# Searching among crystals of space group R-3m that contain arsenic for a chosen density

The target is a density of 5.628 g/cm³, with a tolerance of 0.300 g/cm³, and the candidates are 11 crystals of space group R-3m that contain arsenic. Their density is calculated one by one with PBE in VASP. For all candidates the mean atomic mass is available in advance, as shown below.

| candidate | mean atomic mass (u) |
|---|---|
| NaSn2As2 | 82.1 |
| MgSiAs2 | 50.6 |
| Al2AsP | 40.0 |
| MgTl2As2 | 116.6 |
| Hf2InFe4As | 96.3 |
| K3Cu3As2 | 57.2 |
| B6As | 20.0 |
| Ti2InFe4As | 63.6 |
| As | 74.9 |
| Hf2AsC | 111.0 |
| AuAsO2 | 76.0 |

Earlier results for crystals of space group R-3m that contain arsenic indicate that a higher mean atomic mass mostly goes together with a higher density. The choice of candidates was based on this.

Starting with AuAsO2, the calculated density is 8.500 g/cm³. With the result too high, Al2AsP is chosen next for its lower mean atomic mass of 40.0 u. It gives 3.803 g/cm³. By a linear estimate from the last two runs, the target lies at a mean atomic mass of about 54.0 u. The calculation for the nearest remaining candidate, K3Cu3As2 with 57.2 u, gives 3.735 g/cm³. With K3Cu3As2, the result moved in the direction opposite to the one suggested by the mean atomic mass. The rule of thumb is thus only approximate, and the search proceeds. With the result too low, As is chosen next for its higher mean atomic mass of 74.9 u. It gives 5.489 g/cm³. Since this lies within the tolerance, the crystal in question is the one sought, and the search stops after four runs.